The aim here is to find the biaxial strain in the (100) plane for which EuZnSi (Immm) has a density of 6.498 g/cm³, within 0.020 g/cm³, using PBEsol calculations in VASP 6.6.1. Runs are limited to -1.6, -0.8, 0, +0.8 and +1.6 %, and no intermediate settings are available.

The initial calculation at 0 % yields 6.612 g/cm³. Physically, stretching a crystal usually lowers its density. As the value so far is too high, the next run was made with +1.6 %, which yields 6.450 g/cm³. A linear estimate from the last two results places the target near +1.13 %. We therefore run at +0.8 %, the closest available setting, and obtain 6.530 g/cm³. No setting meets the tolerance. The target of 6.498 g/cm³ lies between the results for the neighbouring settings +0.8 % and +1.6 %, but neither is close enough. The closer of the two is +0.8 %, with 6.530 g/cm³, and a straight line between the two results reaches the target at about +1.12 %.